Target: a density of 3.233 g/cm³ for SiO2 (P6_322), within 0.050 g/cm³. Variable: share of Si replaced by Sn. Method: HSE06 in VASP. Runs are available only at 0, 25, 50, 75 and 100 %.

The first run, at 25 %, gives 2.592 g/cm³. Below target, direction not yet known. A second run at 50 % yields 2.981 g/cm³. A straight line through the last two runs reaches the target at about 66 %. The nearest available setting, 75 %, gives 3.232 g/cm³. The target was 3.233 g/cm³. This result is within tolerance, and the search stops here.

All runs described above are listed below in the order performed.

| share replaced (%) | density (g/cm³) |
|---|---|
| 25 | 2.592 |
| 50 | 2.981 |
| 75 | 3.232 |